## Selecting a crystal with a target mean nearest-neighbour distance from crystals that contain antimony

Which of 10 crystals that contain antimony reaches a mean nearest-neighbour distance of 2.79 Å, within 0.01 Å? To answer this, the mean nearest-neighbour distance is calculated with PBE+D3(BJ) in VASP 6.6.1, one candidate after another. The mean atomic mass of each candidate is already known and is listed in the table below.

| candidate | structure | mean atomic mass (u) |
|---|---|---|
| ScBi2SbTe6 | Cm | 135.0 |
| GaSb3Te6 | Cm | 120.1 |
| CdSnSbP | R3m | 96.0 |
| InAlSb2 | R3m | 96.3 |
| Ge3Sb4 | P6_3/m | 100.7 |
| GaSb | zinc blende | 95.7 |
| Sb10Te3 | R-3m | 123.1 |
| Bi2Sb2Te4SeS | Cm | 128.3 |
| Bi2Sb2Te2SeS3 | Pm | 109.2 |
| SnPbSb2 | R3m | 142.4 |

For crystals that contain antimony, earlier results indicate that a higher mean atomic mass mostly comes with a larger mean nearest-neighbour distance. This relation is used to direct the search.

1. The first candidate is Bi2Sb2Te4SeS, and its mean nearest-neighbour distance is calculated to be 2.95 Å.
2. Since this is too high, a crystal with a lower mean atomic mass is taken next: Bi2Sb2Te2SeS3, with a mean atomic mass of 109.2 u, which gives 2.79 Å.

This crystal thus meets the target of 2.79 Å, which concludes the search.